The task was to determine at which strain along [11-20] under uniaxial stress GeSb2Te3Se (R3m) has a mean nearest-neighbour distance of 2.9303 Å to within 0.0008 Å. I answered it with rev-vdW-DF2 runs in VASP. The available settings are limited to -2.25, -1.5, -0.75 and 0 %, and I have no runs at any other value.

At 0 %, the first result was 2.9360 Å. So far the result is too high. It is known that stretching a crystal usually moves its atoms apart. On that basis I continued with −0.75 %, which gave 2.9308 Å. The result lies within the tolerance of the target, so no further runs are needed.